Which of 12 crystals that contain titanium has a Drude plasma energy of 3.854 eV, to within 0.080 eV? The Drude plasma energy is calculated for one candidate at a time, with PBE in VASP 6.6.1.

The table below lists the volume per atom of every candidate, taken from earlier calculations.

| candidate | structure | volume per atom (Å³) |
|---|---|---|
| Ti2AlCu | Pmmm | 15.3 |
| TiTaAl2 | I4/mmm | 16.4 |
| HfTiC2 | R-3m | 11.4 |
| ScTiB4 | Immm | 9.3 |
| TiAl2W | I4/mmm | 15.6 |
| TiVMoC2 | R3m | 11.2 |
| TiCoNiMo | F-43m | 13.0 |
| HfTi2N3 | P-3m1 | 10.3 |
| Ti2CrN3 | P-3m1 | 9.3 |
| TiRu | CsCl type | 14.6 |
| TiSi | rock salt | 16.5 |
| TiAl2Ag | R3m | 16.8 |

In earlier results for crystals that contain titanium, crystals with a larger volume per atom have usually had a lower Drude plasma energy. The search makes use of this trend.

For TiVMoC2, the first candidate, the calculated Drude plasma energy is 4.056 eV. The result is above the target, so we move to a crystal with a larger volume per atom. We choose TiCoNiMo (13.0 Å³), which gives 3.871 eV. This crystal meets the requirement, so no further candidates need to be checked.